This search targets a density of 3.52 g/cm³, within 0.01 g/cm³, for BaAl4 (I4/mmm). The variable is the biaxial strain in the (100) plane, and PET-MAD-S 1.6 calculations in UPET supply each value. We restrict the runs to -4.5, -3, -1.5 and 0 %, and no intermediate settings are computed.

We begin at 0 % and obtain 3.45 g/cm³.
The search now has a value that is too low. Because stretching a crystal usually lowers its density, it turns to -1.5 %, and this run produces 3.52 g/cm³.
The value now falls within the tolerance, which ends the search after two runs.